**Finding the biaxial strain in the (001) plane that gives Sc2Al3Pd3 (P-4m2) a chosen mean nearest-neighbour distance**

We want to find the biaxial strain in the (001) plane at which Sc2Al3Pd3 (P-4m2) has a mean nearest-neighbour distance of 2.804 Å, with a tolerance of 0.003 Å. To do this, we run r2SCAN calculations in the unnamed plane-wave code at several settings. Keep in mind that the search is limited to the settings 0, +0.75, +1.5 and +2.25 %, because runs can only be carried out at these.

At 0 %, the starting point, the calculation yields 2.784 Å.
The result so far is too low. Since stretching a crystal usually moves its atoms apart, the next setting should lie on the side that corrects this, so we ran +0.75 %, which gave 2.805 Å.
The value is within the tolerance, which completes the search after two runs.
To reach 2.804 Å exactly, one would need about +0.714 %, as interpolation between the runs shows.